Looking through crystals that contain tin for a set value of linear thermal expansion coefficient at 300 K

We are looking for a crystal with a linear thermal expansion coefficient at 300 K of 9 ×10⁻⁶/K, give or take 1 ×10⁻⁶/K, among 10 crystals that contain tin. Each candidate is calculated in turn with PET-OMAD-S, using UPET. The table below gives the formation energy of every candidate, taken from earlier calculations.

| candidate | structure | formation energy (eV/atom) |
|---|---|---|
| SnC | zinc blende | 0.76 |
| MgZnSn | half-Heusler | -0.13 |
| Cu3Sn | Cu3Au type | 0.01 |
| Zr3Sn | Pm-3n | -0.43 |
| LuAuSn | half-Heusler | -0.82 |
| SiSn7 | P-43m | 0.05 |
| Si2Sn | P3m1 | 0.13 |
| Si2GeSn | P-4m2 | 0.10 |
| Cu2ZnSnS4 | I-42m | -0.49 |
| SiGe2Sn | P-4m2 | 0.06 |

The choice is steered by earlier results for crystals that contain tin, in which formation energy and linear thermal expansion coefficient at 300 K mostly move in opposite directions, a higher formation energy going with a smaller linear thermal expansion coefficient at 300 K.

The first candidate is SiSn7, and its linear thermal expansion coefficient at 300 K comes out as 5 ×10⁻⁶/K.

Too low. Moving to a lower formation energy, we try MgZnSn (-0.13 eV/atom), which gives 26 ×10⁻⁶/K.

On a straight line through the last two results, the target would lie at a formation energy of roughly 0.02 eV/atom. Among the remaining candidates Cu3Sn comes closest, with 0.01 eV/atom. It gives 24 ×10⁻⁶/K.

No match found over three runs. The search rule, taken with the results to date, points to a formation energy between 0.01 eV/atom and 0.05 eV/atom for the crystal we are after. None of the candidates not yet tried lies in that interval. The closest was SiSn7, at 5 ×10⁻⁶/K.